Which of 10 crystals that contain arsenic had an elastic constant C13 of 32.64 GPa, within 1.00 GPa? The elastic constant C13 was calculated for one candidate at a time with PET-OMat-S in UPET.

The volume per atom of the candidates had been calculated before, and the values appear in the table below.

```
candidate	structure	volume per atom (Å³)
TiAs	P6_3/mmc	17.456
Al2GaBSbAs5	R3m	23.384
Ba2CuAuAs2	P-6m2	27.167
SrAg2As2	P4/nmm	22.737
Ca3Ag3As2P	P-6	21.312
Ga2InAsP2	I-4m2	23.643
BeGeAsP	R3m	18.938
AlGeAsSe	P4/mmm	20.372
Al2B3As5	R3m	17.606
Ga3InAs2N2	P3m1	18.338
```

The choice of candidates drew on a pattern seen earlier in crystals that contain arsenic: where the volume per atom was larger, the elastic constant C13 was mostly lower. Al2B3As5 was calculated first. Its elastic constant C13 came to 49.20 GPa. Too high, and the search moved to a larger volume per atom, choosing AlGeAsSe (20.372 Å³), which gave 27.59 GPa. Joining the last two results with a straight line suggested a volume per atom near 19.726 Å³. BeGeAsP, at 18.938 Å³, was the nearest remaining choice and gave 31.72 GPa. This was the crystal in question, since its value lay within the tolerance of the target.